Task: find the share of Te replaced by S at which the mean nearest-neighbour distance of Ba2GeTe2Se2 (P2_1/m) reaches 2.567 Å within 0.009 Å, using PBEsol calculations in SIESTA. Only the settings 0, 25, 50, 75 and 100 % are available for runs.

The first run, at 50 %, gives 2.630 Å. This is too high. To find the direction, a second run at 25 % gives 2.664 Å. A straight line through the last two runs reaches the target near 96 %. The nearest available setting, 100 %, gives 2.530 Å. A linear estimate puts the target at about 79 %, so 75 % is next and gives 2.565 Å. This matches 2.567 Å within the tolerance. The search ends after four runs.